Which of 17 crystals that contain lead has a minimum direct gap of 2.630 eV, within 0.080 eV? The minimum direct gap is calculated with MS2 in VASP, one candidate at a time. Each structure was first relaxed with PBE.

The table gives the known mean atomic mass for every candidate.

| candidate | mean atomic mass (u) |
|---|---|
| TiSnPb2O6 (Amm2) | 67.70 |
| Mg2Pb4SeS5 (P3m1) | 93.06 |
| MgPbSeS (Pmm2) | 85.63 |
| TiSnPb2O6 (P4/mmm) | 67.70 |
| HfSnPb2O6 (P4/mmm) | 80.76 |
| LaTaPb2O6 (R3) | 83.03 |
| PbTiO3 (I4/m) | 60.61 |
| PbZrO3 (I4/m) | 69.28 |
| TiPbSe3 (Amm2) | 98.40 |
| BaSn2PbO6 (Amm2) | 67.79 |
| CdPbTe2 (P3m1) | 143.70 |
| Pb4SeS3 (R-3m) | 125.49 |
| Pb5Te2SeS2 (I4mm) | 143.43 |
| Pb3SeS2 (P-3m1) | 127.45 |
| HfTiPb2O6 (Pmm2) | 73.68 |
| Pb3Te2Se (P-3m1) | 159.30 |
| Ba4PbO5 (I4/mmm) | 83.65 |

Guide: for crystals that contain lead, earlier results show a smaller minimum direct gap mostly where the mean atomic mass is higher.

Mg2Pb4SeS5 comes first and yields 1.698 eV. The result is too low. TiSnPb2O6 (Amm2), with the lower mean atomic mass of 67.70 u, follows and gives 2.154 eV. Too low, hence PbTiO3, with mean atomic mass 60.61 u, which is lower. It gives 2.592 eV. So this crystal is the one sought.